### A hunt through crystals of space group Cc for a given volume per atom

Can one of 8 crystals of space group Cc reach a volume per atom of 31.715 Å³? A match within 0.400 Å³ counts. We test candidates one after another with HSE06, run in VASP 6.6.1. Here are the candidates with their mean atomic mass, which is already known.

| candidate | mean atomic mass (u) |
|---|---|
| Ga2S3 | 47.13 |
| Ga2Se3 | 75.27 |
| Cu2GeS3 | 49.32 |
| Ga2Te3 | 104.45 |
| Al2TeSeS | 58.52 |
| Li2SnTe3 | 85.90 |
| Ag2HgSnTe3S | 118.74 |
| InCuTeS | 84.51 |

Among crystals of space group Cc, a higher mean atomic mass mostly goes with a larger volume per atom, according to earlier results. The search uses this to pick the next candidate.

The search begins with Ga2S3. The calculation gives 22.098 Å³.

Too low. Ga2Te3 has a higher mean atomic mass, namely 104.45 u, so it comes next. It gives 31.857 Å³.

So the search has found its crystal. It took two runs.